## Dependence of the mean nearest-neighbour distance of AlNi (CsCl type) on shear strain between [110] and [001]

This section determines, by r2SCAN calculations in VASP 6.6.1, the shear strain between [110] and [001] for which the mean nearest-neighbour distance of AlNi (CsCl type) is 2.4612 Å, within 0.0030 Å. The admissible settings for a run are limited to 0, +1.5, +3 and +4.5 %.

The search begins at 0 %, where the result is 2.4784 Å. At the limit of the range the value obtained was higher than required. The search therefore moves inward to +1.5 %, for which the calculation gives 2.4609 Å.

As this is within the tolerance of the target value, no further runs were made. The search required two runs. An interpolation between the runs gives about +1.47 % for exactly 2.4612 Å.